Exercise: finding a target band gap among crystals of space group C2/m that contain oxygen

We search 12 crystals of space group C2/m that contain oxygen for a band gap of 3.293 eV, with a tolerance of 0.100 eV, calculating one candidate at a time with LDA in VASP 6.6.1. Before these calculations, all structures were relaxed using r2SCAN.

The mean atomic mass needs no calculation, as it is known for all candidates. It is shown in the table below.

```
candidate     mean atomic mass (u)
Y2ScCu3O6                     42.5
Ca4RhIrO8                     41.7
Y4Hf2TiSnO14                  50.1
LaCO                          55.6
InCu7O4                       52.0
W2S3O3                        64.0
ZrO2                          41.1
Ca3V2O8                       26.9
GaInAg2O4                     58.0
GaInAu2O4                     80.3
GaInCu2O4                     47.0
Nb3WO8                        49.2
```

Previous work on crystals of space group C2/m that contain oxygen shows that a higher mean atomic mass mostly comes with a smaller band gap, which gives us a sensible order in which to try the candidates. First, Nb3WO8 is calculated, giving a band gap of 0.000 eV. To bring the value up, we pick a crystal with a lower mean atomic mass: Ca3V2O8, at 26.9 u. This gives 3.353 eV. This is the crystal we were looking for, so the search stops here.